Our target is a density of 4.07 g/cm³, with a tolerance of 0.10 g/cm³, somewhere among 10 crystals that contain phosphorus. We calculate the candidates one by one with r2SCAN in the unnamed code. Each candidate's mean atomic mass is known in advance. The values are:

| candidate | structure | mean atomic mass (u) |
|---|---|---|
| VWPC | R3m | 69.44 |
| TaAsP4O10 | Pc | 33.73 |
| Sr4In2PN | Amm2 | 78.14 |
| Al5As2PN2 | R3m | 34.37 |
| Al3Ga5As4P4 | Cm | 53.32 |
| Zn4Cu4AsP3 | P-43m | 56.96 |
| Ga2In2SbP3 | Cmm2 | 72.97 |
| Ba2CuP2O8 | C2/m | 40.63 |
| BP | zinc blende | 20.89 |
| AlGa4As2P3 | R3m | 54.86 |

To choose the next candidate, the workflow relies on earlier results for crystals that contain phosphorus: in these, a higher mean atomic mass mostly comes with a higher density.

The search begins with Ga2In2SbP3, whose density is 4.85 g/cm³. The result is above the target. We move to a crystal with a lower mean atomic mass, VWPC at 69.44 u, and obtain 9.55 g/cm³. The result for VWPC does not follow the rule of thumb and moves away from the target. We keep in mind that the mean atomic mass is not the only factor and go on. Since the value is too high, we pick TaAsP4O10, whose mean atomic mass is lower at 33.73 u. The calculation gives 3.90 g/cm³. The linear estimate from the last two results is a mean atomic mass of about 34.80 u. We take Al5As2PN2, the nearest candidate left with 34.37 u, and obtain 3.36 g/cm³. With Al5As2PN2, the value moved away from the target instead of toward it. The mean atomic mass alone does not decide the outcome, and we continue. Since the value is too low, we pick Al3Ga5As4P4, whose mean atomic mass is higher at 53.32 u. The calculation gives 4.11 g/cm³. This is the crystal the search was looking for.